The task is to find, among 11 crystals that contain oxygen, one whose density is 3.1 g/cm³, within 0.2 g/cm³. I calculate candidates one by one with PET-OMat-S+D3(BJ) in UPET.

The mean atomic mass is known for all candidates, as listed below.

| candidate | mean atomic mass (u) |
|---|---|
| Zn2CuAs2O8 (P-1) | 36.3 |
| ScInCu2O4 (R-3m) | 43.9 |
| Sr2HfTiO6 (Amm2) | 49.8 |
| Y2SeO2 (P-3m1) | 57.8 |
| LiVPO5 (Aem2) | 21.1 |
| ZnWO4 (P2/c) | 52.2 |
| K3NaCr2O8 (P-3m1) | 26.6 |
| ZrTiPb2O6 (Imm2) | 64.9 |
| MgZnO2 (P4/mmm) | 30.4 |
| MgSn3O4 (I4mm) | 55.6 |
| NiO2 (R-3m) | 30.2 |

The choice follows a trend from earlier results for crystals that contain oxygen: a higher mean atomic mass mostly comes with a higher density.

For Zn2CuAs2O8, the first candidate, the density comes out at 4.9 g/cm³.

That is too high, so I take a crystal with a lower mean atomic mass next: LiVPO5, whose mean atomic mass is 21.1 u. It gives 3.2 g/cm³.

This meets the target 3.1 g/cm³ within the tolerance, and the search ends with this crystal.